We look for the strain along [100] under uniaxial stress at which BaSrHf2O6 (Cmmm) has a transverse strain of −0.45 %, within 0.04 %, and run MACE-MPA-0 calculations in MACE to find it. A run is possible at -1.5, -0.75, +0.75 and +1.5 %, and at no setting in between or beyond.

A first run at +0.75 % returns −0.15 %. Because the value is too high and a crystal that is stretched in one direction usually shrinks across it, the search chooses +1.5 % next. That run returns −0.45 %. This lies within the tolerance, so the search stops.